**Finding the strain along [001] under uniaxial stress at which ZrHf2SnO8 (P1) reaches a target minimum direct gap**

The question here is the strain along [001] under uniaxial stress at which the minimum direct gap of ZrHf2SnO8 (P1) comes to 5.324 eV, within 0.007 eV. It is answered by calculations with HSE06@PBE in GPAW. All structures used here had first been relaxed with PBEsol. Calculations can be done at 0, +0.8, +1.6 and +2.4 % and at no other setting.

The search begins at +1.6 %, with a result of 5.382 eV.
The result exceeds the target, and a single run gives no direction. A second run at 0 % yields 5.265 eV.
The last two runs, joined by a straight line, point to about +0.81 %. At +0.8 %, the nearest setting available, the result is 5.329 eV.
That meets the target: at +0.8 % the value is 5.329 eV, after three runs.